## A survey of crystals of four elements for a chosen shear modulus

The aim is to identify one of 9 crystals of four elements with a shear modulus of 42.2 GPa, accurate to 0.9 GPa, and PET-MAD-S 1.6 calculations in UPET 0.3.1 are carried out candidate by candidate. Previous calculations have established the volume per atom for each candidate, and the table that follows gathers these results.

\begin{tabular}{lrr}
\hline
candidate & structure & volume per atom (Å³) \\
\hline
Zr2NbSiN2 & Cm & 15.37 \\
AgAuPd6Sn4 & P-3m1 & 17.41 \\
Ga4InAsP4 & R3m & 21.82 \\
SrLuAl4Ge4 & P2/m & 21.46 \\
Ga4InSb3P2 & Imm2 & 26.24 \\
In4Sb2AsP & P222 & 30.80 \\
In6Sb3As2P & Cm & 31.05 \\
TiW2MoSi5 & Cm & 13.86 \\
CdHgTeS & P4/mmm & 24.74 \\
\hline
\end{tabular}

Earlier results for crystals of four elements show that those with a larger volume per atom mostly have a lower shear modulus, and this trend guided the choice of candidates.

1. TiW2MoSi5 is taken as the first candidate and yields 126.0 GPa.
2. Because the last value is too high, In4Sb2AsP is chosen next for its larger volume per atom of 30.80 Å³, yielding 22.9 GPa.
3. A straight line through the last two points indicates a volume per atom of about 27.63 Å³, and Ga4InSb3P2, whose volume per atom of 26.24 Å³ is the nearest among the rest, returns 33.1 GPa.
4. A straight line through the last two results puts the target at a volume per atom of about 22.17 Å³. Of the remaining candidates, Ga4InAsP4 comes nearest with 21.82 Å³, and it gives 42.5 GPa.

This crystal is therefore the one that was sought, and the search ended there.